To identify which of 13 crystals that contain cadmium reaches a band gap of 4.0 eV, within 0.1 eV, the candidates are calculated in turn with mBJ in VASP. Structures relaxed previously with r2SCAN were used for these calculations. Values of the mean atomic mass are known for all candidates and are summarised below.

| candidate | structure | mean atomic mass (u) |
|---|---|---|
| Mg4ZnCdTe6 | Cm | 86.72 |
| MgZn4CdO6 | Cm | 41.19 |
| ZnCdO2 | Pmc2_1 | 52.45 |
| Cd5Te4S | R3m | 110.45 |
| Zn5Cd3O8 | Pm | 49.51 |
| CdCoC2O6 | R-3 | 29.14 |
| MgCdGePbO6 | R3 | 51.25 |
| MgCdB4H16 | Cmm2 | 8.91 |
| MgCd2O3 | P3m1 | 49.52 |
| InCdAsS | R3m | 83.55 |
| Cd4Hg2Se5S | Cm | 106.48 |
| CdSe | zinc blende | 95.69 |
| Mg2ZnCd2Te5 | R3m | 97.68 |

For crystals that contain cadmium, a higher mean atomic mass has mostly been found together with a smaller band gap. The next candidate is chosen on this basis. MgCd2O3 is calculated first and yields 1.9 eV. Too low a value is obtained, so the search moves to a lower mean atomic mass. For MgCdB4H16, with 8.91 u, the result is 6.8 eV. A mean atomic mass of about 32.12 u is estimated for the target by a straight line through the last two points. CdCoC2O6, with 29.14 u, comes nearest and yields 4.9 eV. A straight line through the last two results places the target at a mean atomic mass of about 38.72 u. Of the remaining candidates, MgZn4CdO6 comes nearest (41.19 u) and gives 2.4 eV. From the results so far and the rule that guided the search, the wanted crystal is expected to have a mean atomic mass between 29.14 u and 41.19 u. No untried candidate falls in this range, so the search is ended here. The closest result was obtained for CdCoC2O6, with 4.9 eV.